## Identification of a crystal of prescribed volume per atom among crystals of space group Imm2

Among 12 crystals of space group Imm2, a crystal with a volume per atom of 30.9 Å³ (tolerance 0.7 Å³) is sought. Candidates are calculated one after the other with PBE using VASP 6.6.1.

The mean atomic mass of each candidate is already known and is listed below.

| candidate | mean atomic mass (u) |
|---|---|
| YCrFe11 | 58.09 |
| Zn3Ge3Sb4F4 | 69.79 |
| BaCaZr2O6 | 45.59 |
| Ga3BiSbP | 95.15 |
| ErTiFe11 | 63.80 |
| Ga4InSb5 | 100.25 |
| TaCrN2 | 65.24 |
| ZrTiPb2O6 | 64.95 |
| Al4In4Bi7As | 131.56 |
| ScPb2SbO6 | 67.71 |
| ZnCd2TeSe2 | 95.96 |
| Zn2CrTe3 | 94.26 |

In earlier results for crystals of space group Imm2, the mean atomic mass and the volume per atom mostly rise together: a higher mean atomic mass is accompanied by a larger volume per atom. The choice of candidates follows this trend.

The first crystal calculated is Al4In4Bi7As, with a volume per atom of 35.2 Å³. Too high a value calls for a lower mean atomic mass, and ZnCd2TeSe2, with 95.96 u, is calculated next, yielding 29.7 Å³. A straight line through the last two results puts the target at a mean atomic mass of about 103.73 u. Of the remaining candidates, Ga4InSb5 comes nearest (100.25 u) and gives 31.3 Å³. This is the crystal that was sought, and the search ends after three runs.